Calculations with PBEsol in the unnamed plane-wave code were used to find the pressure that brought the volume per atom of Ti2GeC (P6_3/mmc) to 12.571 Å³, within 0.040 Å³. Settings available for the runs: 0, 3, 6, 9 and 12 GPa. Nothing in between could be run.

The first run, at 0 GPa, gave 13.001 Å³. So far the result was too high. It is known that pressure lowers the volume per atom. On that basis 6 GPa was chosen next. It gave 12.574 Å³. This result was close enough to the target of 12.571 Å³, within the tolerance, and the search was finished.